We look for the share of S replaced by Se that brings the lattice parameter a of ZnS (zinc blende) to 5.670 Å, with a tolerance of 0.010 Å. The calculations use Stillinger-Weber as implemented in LAMMPS. Runs are only possible at the following settings: 0, 25, 50, 75 and 100 %.

We start at 0 %, which gives 5.406 Å.

With the first run already at an end of the range and its value too low, there was just one direction left to go. Moving that way to 25 % gave 5.501 Å.

A linear estimate through the two most recent results points to about 69 %. At 75 %, the nearest setting available, we get 5.612 Å.

The step helped, though not enough. Continuing to 100 % gives 5.669 Å.

That does it. The run at 100 % gives 5.669 Å, which meets the target after four runs.